**Dependence of the band gap of NaScHf2O6 (I-42m) on pressure**

Calculations with PBE in GPAW 26.7.0 are used to locate the pressure at which the band gap of NaScHf2O6 (I-42m) equals 3.185 eV to within 0.009 eV. Runs are available only at 0, 4, 8 and 16 GPa.

A first calculation at 0 GPa yields 3.132 eV.

The starting run, at the edge of the range, returned a value below the target. This leaves settings on a single side. The run with 4 GPa follows and yields 3.186 eV.

This meets the target of 3.185 eV within the allowed deviation. No further runs are needed.